At what strain along [010] under uniaxial stress does the volume per atom of ZrTi3Si4 (P2_1/m) come to 15.42 Å³, within 0.01 Å³? Calculations with PBEsol in CP2K answer this. The computed data cover only the settings 0, +0.75, +1.5 and +2.25 %.

The search starts at 0 %, with 15.38 Å³.

With the current value too low, the search moves to +0.75 %, because stretching a crystal usually gives it more volume. This setting gives 15.42 Å³. This is within the tolerance of the target, and the search ends.